On the biaxial strain in the (0001) plane at which W3MoTe2Se6 (P3m1) attains a set mean nearest-neighbour distance

The search concerns W3MoTe2Se6 (P3m1): which biaxial strain in the (0001) plane gives a mean nearest-neighbour distance of 2.578 Å, within 0.001 Å? It is carried out with MACE-MPA-0+D3(BJ) in MACE 0.3.16. Runs are restricted to the settings -1.5, -0.75, 0, +0.75 and +1.5 %.

First, 0 % is tried, giving 2.574 Å. So far the result is too low. It is known that stretching a crystal usually moves its atoms apart. The next setting was therefore +1.5 %, which gave 2.583 Å. A linear estimate from the last two runs puts the target near +0.67 %. The closest setting available is +0.75 %, which gives 2.578 Å. This result lies within the tolerance, so no further runs are needed. Total: three runs.